The target is a density of 5.243 g/cm³ for MgZn5O6 (R3), within 0.010 g/cm³, and the variable to adjust is the pressure. Each run was a calculation with PBE in Quantum ESPRESSO. It should be said that runs could only be carried out at 0, 2, 4 and 6 GPa, and no intermediate settings were considered.

I started at 0 GPa, which gives 5.031 g/cm³. It is known that pressure raises the density. As the result up to this point was too low, this pointed towards 4 GPa, which gave 5.181 g/cm³. A straight line through the last two runs reaches the target at about 5.7 GPa. The nearest available setting is 6 GPa, which gives 5.245 g/cm³. This is within the tolerance: 6 GPa gives 5.245 g/cm³, so three runs were enough to reach 5.243 g/cm³.